The aim is to find the share of Y replaced by Sc at which YB2 (P6/mmm) has a mean nearest-neighbour distance of 2.154 Å (within 0.006 Å), using PBEsol calculations carried out with GPAW. Only the settings 0, 25, 50, 75 and 100 % were accessible in the calculations.

The search begins at 75 %, where the result is 2.043 Å. A second run at 100 % is needed, since the first value lies below the target and says nothing about the direction. It returns 2.039 Å. That step led away from the target. On the other side, at 50 %, the value is 2.071 Å. Moving in the same direction but further, to 25 %, yields 2.112 Å. A further step in the same direction, to 0 %, gives 2.154 Å. With this value inside the tolerance, the search is complete.